Calculations with GFN1-xTB, run in tblite 0.8.0, are used to find the strain along [0001] under uniaxial stress at which Si5SnC6 (P3m1) has a volume per atom of 11.345 Å³ to within 0.020 Å³. Only the following settings can be calculated: -4.5, -3, -1.5 and 0 %.

At 0 %, the first result is 11.588 Å³. The value so far is too high. Since stretching a crystal usually gives it more volume, the next setting is -1.5 %, which gives 11.470 Å³. From the last two runs, a linear estimate places the target at roughly -3.1 %. The run at -3 %, the nearest setting, yields 11.355 Å³. This is within the tolerance, so the search ends.